Search over biaxial strain in the (001) plane for a given band gap in BaSn2PbO6 (Amm2)

This section looks for the biaxial strain in the (001) plane at which the band gap of BaSn2PbO6 (Amm2) is 0.70 eV, within 0.02 eV. All runs use rev-vdW-DF2 in VASP. The accessible settings are limited to -1.6, -0.8, 0, +0.8 and +1.6 %, and no intermediate values can be run.

The first run, at 0 %, gives 0.82 eV.

Since the value is too high and a single run gives no direction, a second run follows at +1.6 %, giving 0.57 eV.

The last two runs, joined by a straight line, put the target near +0.77 %. +0.8 % is the closest available setting and gives 0.70 eV.

The search is complete, since this value is within the tolerance.